One candidate at a time, TASK runs in GPAW look for a crystal among 17 crystals of four elements with a minimum direct gap of 4.470 eV, within 0.200 eV. The structures were relaxed beforehand with r2SCAN, a different method. Already known for all candidates is the mean atomic mass:

```
candidate           mean atomic mass (u)
Cs2Mg2SbP (P4mm)                   77.86
MgAg2SnTe4 (I-42m)                108.64
MgWPb2O6 (Fm-3m)                   71.85
ZrHf2TiO8 (I-42m)                  52.01
Ba3TiSn2O9 (P-3m1)                 56.08
SrCaHf2O6 (Imm2)                   58.07
LaLuMgO4 (I4mm)                    57.45
BaTiPb2O6 (P4mm)                   69.56
BaMnSbF (P4/nmm)                   83.26
Ba2TiPbO6 (Fm-3m)                  62.57
Zn2SiGeAs4 (I-4)                   66.40
Zr2HfSiO8 (Immm)                   43.08
Si2Ge4SnPb (I-4)                   84.07
Al6As3P2N (P3m1)                   38.55
LaLuAl2O6 (P4/mmm)                 46.38
SrCaSn2O6 (Fm-3m)                  46.11
Zn2CdTeSe2 (P3m1)                  88.12
```

Earlier results for crystals of four elements show that a higher mean atomic mass mostly goes with a smaller minimum direct gap, which guides the choice. First candidate: LaLuAl2O6, with a minimum direct gap of 5.079 eV. This is too high. The next candidate should have a higher mean atomic mass. ZrHf2TiO8, at 52.01 u, gives 4.440 eV. ZrHf2TiO8 meets the target with 4.440 eV, after two runs.